## Zr2NbO6 (I4/mmm): density against biaxial strain in the (110) plane

For Zr2NbO6 (I4/mmm), the density depends on the biaxial strain in the (110) plane. Using PET-OMat-S in UPET, we search for the biaxial strain in the (110) plane that gives 5.87 g/cm³, within 0.02 g/cm³. Consider only 0, +1.2, +2.4 and +3.6 %, since runs at any other setting are not possible here.

The first run, at 0 %, gives 6.22 g/cm³. With the value too high, the next setting is chosen on the side indicated by the fact that stretching a crystal usually lowers its density. This is +2.4 %, and the result is 5.98 g/cm³. A straight line through the last two runs reaches the target at about +3.5 %. The nearest available setting is +3.6 %, which gives 5.87 g/cm³. Since this agrees with the target 5.87 g/cm³ within the tolerance, the search stops here.

The runs described above are listed below in the order in which they were made.

```
strain (%)  density (g/cm³)
0                      6.22
2.4                    5.98
3.6                    5.87
```